I ask at which strain along [001] under uniaxial stress the uniaxial stress of ScTaPb2O6 (Amm2) reaches −1.521 GPa, within 0.200 GPa, and answer this with r2SCAN+rVV10 calculations in the unnamed code. The settings available to me were -1, -0.5, +0.5 and +1 %, and I have no results in between.

My first run, at +0.5 %, gives 0.724 GPa.
At this point my result was too high. It is known that more stretching needs more tensile stress, so the next setting I chose was −0.5 %, and it yielded −0.806 GPa.
A straight line through the last two runs reaches the target at about −0.97 %. The nearest available setting is −1 %, which gives −1.616 GPa.
This matches the target of −1.521 GPa within the tolerance, so I stopped the search after three runs.

The table below lists all runs described above, in the order in which I performed them.

```
strain (%)  uniaxial stress (GPa)
0.5                         0.724
−0.5                       −0.806
−1                         −1.616
```